# Locating the pressure at which Al2GaInN4 (P4/mmm) attains a prescribed lattice parameter c

This section follows a search for the pressure that gives Al2GaInN4 (P4/mmm) a lattice parameter c of 8.5070 Å, within 0.0050 Å, the lattice parameter c being calculated with PBEsol in Quantum ESPRESSO 7.5. It should be kept in mind that the available settings are restricted to 0, 2, 4 and 8 GPa, and no calculation can be performed between or beyond them.

At 0 GPa, the starting point, the result is 8.5330 Å. It is known that pressure usually shortens the lattice parameters. With the current value too high, this fixes the side on which the search must continue, and the run with 2 GPa returned 8.5076 Å. The value is within the tolerance, so the search stops at this point.